The search covers 8 crystals that contain antimony. The goal is a Fermi velocity of 5.34 ×10⁵ m/s, within 0.20 ×10⁵ m/s. Each candidate is calculated in turn with PBE+D3(BJ) in Quantum ESPRESSO 7.5. The candidates and their volumes per atom from earlier calculations are listed in the table.

```
candidate  structure  volume per atom (Å³)
AuSbSe2         P4mm                 24.18
SnSbF          P-6m2                 20.42
AlSb       rock salt                 22.90
NaSbTe2       P4/mmm                 29.20
SbTe       rock salt                 30.24
BiSb        wurtzite                 40.38
B2SbN           Cmm2                 14.93
GaSbAs2         P3m1                 27.82
```

Earlier results on crystals that contain antimony give a trend. Where the volume per atom is larger, the Fermi velocity is mostly lower. The choice of candidate follows it.

First comes NaSbTe2, with a Fermi velocity of 3.48 ×10⁵ m/s. This is below the target. A candidate with a smaller volume per atom is needed, and AuSbSe2 (24.18 Å³) is chosen. It gives 9.42 ×10⁵ m/s. A linear estimate from the last two results gives a volume per atom of about 27.63 Å³. The nearest remaining candidate is GaSbAs2, with 27.82 Å³. Its result is 5.57 ×10⁵ m/s. The expected range for the volume per atom is 27.82 Å³ to 29.20 Å³. It follows from the results so far and the rule that guided the search. No untried candidate lies inside it. The closest result was GaSbAs2's, at 5.57 ×10⁵ m/s. The search ends here.